# A search over the pressure for a target maximum zone-centre phonon frequency without LO shift of Cs2PdC2 (P-3m1)

The aim is to find the pressure at which the maximum zone-centre phonon frequency without LO shift of Cs2PdC2 (P-3m1) equals 1854.64 cm⁻¹ to within 1.00 cm⁻¹. I use PET-OMat-S calculations carried out with UPET 0.3.1. I could only run calculations at 0, 0.5, 1 and 2 GPa, so the answer is restricted to these settings.

My first run, at 0 GPa, gives 1829.14 cm⁻¹. My first result, obtained at one limit of the settings, was below the target. With only one direction left to explore, I ran 1 GPa next and obtained 1838.78 cm⁻¹.

Moving on in the same direction to 2 GPa, since the last step fell short, I find 1855.02 cm⁻¹. The result agrees with 1854.64 cm⁻¹ within the tolerance, which concluded the search. In total I made three runs.

The runs are summarized below in the order in which they were made.

\begin{tabular}{lr}
\hline
pressure (GPa) & max. phonon at Γ, no LO shift (cm⁻¹) \\
\hline
0 & 1829.14 \\
1 & 1838.78 \\
2 & 1855.02 \\
\hline
\end{tabular}